For GaInSb2 (R3m), the share of Sb replaced by As is sought at which the lattice parameter c equals 14.1950 Å to within 0.0500 Å. The lattice parameter c is calculated with PBE using VASP 6.6.1. Only the settings 0, 12.5, 50, 75 and 100 % were available for the calculations.

The initial run at 12.5 % returned 14.9800 Å. As the value is too high and the direction is not yet known, a second point was calculated at 75 %. The result was 14.3255 Å. The change was in the right direction but insufficient, so the setting was moved further, to 100 %. It gave 14.0510 Å. The target of 14.1950 Å is bracketed by the results for 75 % and 100 %, which are neighbours among the available settings. Both miss the tolerance, so no setting is accepted. The result for 75 % is the closest, at 14.3255 Å. By linear interpolation the target would be reached at about 87 %.

A complete record of the runs, arranged in the order in which they were performed, is given below.

| share replaced (%) | c (Å) |
|---|---|
| 12.5 | 14.9800 |
| 75 | 14.3255 |
| 100 | 14.0510 |